The aim is to find the strain along [100] under uniaxial stress that brings the density of HfSiC2 (P-4m2) to 7.522 g/cm³, to within 0.007 g/cm³. Calculations use PET-OMat-S+D3(BJ) in UPET. We can run at -3, -2, -1 and 0 % only.

At −1 %, the first result is 7.428 g/cm³.

Next comes −2 %, chosen because stretching a crystal usually lowers its density and the value so far is too low. This run gives 7.472 g/cm³.

A straight line through the last two runs reaches the target at about −3.1 %. The nearest available setting is −3 %, which gives 7.519 g/cm³.

Since this falls within the tolerance, no further run is needed.

For reference, all runs appear in the following table in order of execution.

```
strain (%),density (g/cm³)
-1,7.428
-2,7.472
-3,7.519
```